Using SCAN in VASP, I searched for the biaxial strain in the (001) plane at which Ba2CaMoO6 (Fm-3m) has a mean nearest-neighbour distance of 2.1719 Å, with a tolerance of 0.0020 Å. For this part of the report, the only settings that could be modelled were -3, -1.5, 0, +1.5 and +3 %.

The first run, at 0 %, gives 2.1644 Å. It is known that stretching a crystal usually moves its atoms apart. As the result up to this point was too low, this pointed towards +1.5 %, which gave 2.1679 Å. The last two runs, joined by a straight line, point to about +3.2 %. At +3 %, the closest setting to that, the value is 2.1719 Å. This is within the tolerance, so the search ended here.